At which biaxial strain in the (100) plane does the band gap of Ge2SiN4 (I-42d) come to 4.23 eV, within 0.01 eV? This is answered with calculations using HSE06@PBE in GPAW 26.7.0. The crystal structures had been relaxed with r2SCAN before these calculations. The choice is limited to -2.25, -1.5, -0.75 and 0 %, because runs were possible only at these settings.

Starting at 0 % gives a value of 4.14 eV.

With the first run at the limit of the range and its value too low, only the settings on the far side were left to try. -1.5 % came next and gave 4.23 eV. This is within the tolerance, so the search ended after two runs.